### Adjustment of the pressure for a chosen lattice parameter c of Sc2Cu2SeS3 (C2)

This section determines the pressure at which Sc2Cu2SeS3 (C2) has a lattice parameter c of 5.34 Å, to within 0.01 Å, using PBEsol calculations in VASP. Only a fixed set of settings could be run, namely 0, 0.5, 1 and 1.5 GPa.

The first run, at 0 GPa, gave 5.36 Å. The last result was too high, and because pressure usually shortens the lattice parameters, the following run used 0.5 GPa. It returned 5.34 Å. Since this value lies within the tolerance, no further runs were needed, and the search took two runs in total.